Search for the strain along [001] under uniaxial stress that yields a target mean nearest-neighbour distance in KMgScN2 (P-4m2)

For KMgScN2 (P-4m2), the strain along [001] under uniaxial stress yielding a mean nearest-neighbour distance of 2.3212 Å to within 0.0006 Å is sought. PBE+rVV10L calculations with VASP 6.6.1 are used for this purpose. The search was confined to the discrete settings 0, +0.8, +1.6 and +2.4 %.

The search is started at 0 %, where 2.3100 Å is obtained. The current value was too low. Given that stretching a crystal usually moves its atoms apart, a run at +1.6 % was carried out, and 2.3173 Å was found. A straight line through the last two runs reaches the target at about +2.45 %. The nearest available setting, +2.4 %, gives 2.3211 Å. With this value, the target of 2.3212 Å is reached within the tolerance after three runs, and the search was stopped.